# Finding the biaxial strain in the (0001) plane at which TiSiC2 (R3m) reaches a target minimum optical phonon frequency

To answer at which biaxial strain in the (0001) plane the minimum optical phonon frequency of TiSiC2 (R3m) reaches 159 cm⁻¹ within 1 cm⁻¹, runs with PBEsol in VASP are carried out. Only the settings -2, -1, 0, +1 and +2 % were available for the runs.

Starting at 0 %, the calculation gives 165 cm⁻¹. The value is too high. Which way to move is not yet known from one run, so −2 % is tried next and gives 152 cm⁻¹.

A straight line through the last two runs reaches the target at about −0.9 %. The nearest available setting is −1 %, and it gives 159 cm⁻¹. The tolerance is satisfied at this point, which concludes the search.

In the table below, the runs described above appear in the order in which they were carried out.

| strain (%) | min. optical phonon at Γ (cm⁻¹) |
|---|---|
| 0 | 165 |
| −2 | 152 |
| −1 | 159 |